### Finding the thickness of a film with (010) faces that gives PbO2 (Pbcn) the wanted band gap

At which thickness of a film with (010) faces does the band gap of PbO2 (Pbcn) come to 1.35 eV, within 0.02 eV? Calculations with HSE06 in VASP 6.6.1 answer this. Before these calculations, the structures had been relaxed with another method, r2SCAN. Keep in mind that calculations are possible at 5.9, 8.9, 11.9 and 14.8 Å only.

We start at 11.9 Å and obtain 1.18 eV.
Next, to find out which way to move from a value that is too low, we run at 14.8 Å: 1.04 eV.
The last step went the wrong way, so the next run is at 8.9 Å, on the other side. It gives 1.36 eV.
This result lies within the tolerance, and the search ends here.

To summarise, the next table shows all of these runs in the order they were performed.

```
thickness (Å)  band gap (eV)
11.9                    1.18
14.8                    1.04
8.9                     1.36
```